Target: a density of 7.340 g/cm³ for MoP (WC type), within 0.020 g/cm³. I vary the biaxial strain in the (0001) plane and calculate with PET-MAD-S 1.6, using UPET. I can only run the calculation at -2.4, -1.6, -0.8 and 0 %.

I start at 0 %. It gives 7.308 g/cm³. The value so far is too low. Since stretching a crystal usually lowers its density, I moved to −0.8 %, which gave 7.392 g/cm³. The search ends without a match. −0.8 % and 0 % are neighbouring settings whose results bracket 7.340 g/cm³, yet both miss the tolerance. I keep 0 % as the closest, at 7.308 g/cm³. Interpolating linearly, 7.340 g/cm³ would be reached at about −0.30 %.